The problem is to find the biaxial strain in the (0001) plane at which the volume per atom of LiAsO3 (R-3) reaches 9.59 Å³, within 0.03 Å³. Calculations with PET-OMAD-S in UPET are used to answer it. Runs may be carried out at -1.6, -0.8, 0, +0.8 and +1.6 %, and at no other settings.

We begin at 0 %, which yields 9.78 Å³.

Because stretching a crystal usually gives it more volume, a result that is too high tells us on which side of the current setting to look. The next run uses -1.6 % and yields 9.51 Å³.

A straight line through the last two runs reaches the target at about -1.13 %. The nearest available setting is -0.8 %, which gives 9.64 Å³.

The settings -1.6 % and -0.8 % are neighbours, and their results bracket the target of 9.59 Å³. Neither result, however, lies within the tolerance. The closer of the two is -0.8 %, with 9.64 Å³. A straight line between the two results reaches the target at about -1.11 %.